We search 11 crystals that contain boron for one with a shear modulus of 129.9 GPa to within 4.0 GPa. Candidates are calculated one after another using SevenNet-l3i5 in SevenNet. The volume per atom of each candidate is known from earlier calculations and is listed in the following table.

| candidate | structure | volume per atom (Å³) |
|---|---|---|
| AlBBiAs | P3m1 | 22.7 |
| LiAuB2C2 | P-3m1 | 10.0 |
| MnCoB2 | Amm2 | 7.9 |
| B4PN3 | P-43m | 7.0 |
| MnMoB8 | P2/m | 8.1 |
| NaLiB2C2 | P-6m2 | 8.6 |
| MnCoB2 | Pmn2_1 | 8.0 |
| YB6 | Pm-3m | 9.9 |
| HfB2 | P6/mmm | 10.0 |
| Fe3NiB4 | Imm2 | 8.0 |
| Nb4BPO2 | P-3m1 | 12.4 |

The choice of the next candidate follows a tendency seen in earlier results for crystals that contain boron, where a larger volume per atom mostly goes with a lower shear modulus.

1. Starting with NaLiB2C2, we obtain a shear modulus of 102.1 GPa.
2. The value falls short of the target, so we turn to a smaller volume per atom and calculate MnCoB2 (Amm2) (7.9 Å³), which yields 109.7 GPa.
3. This is too low, so a crystal with a smaller volume per atom comes next: B4PN3, whose volume per atom is 7.0 Å³. It gives 195.9 GPa.

For the wanted crystal, the guiding rule and the computed results point to a volume per atom in the range from 7.0 Å³ to 7.9 Å³. None of the candidates not yet tried lies within that range, and so the search stops after the three runs. The nearest value we obtained was 109.7 GPa, for MnCoB2 (Amm2).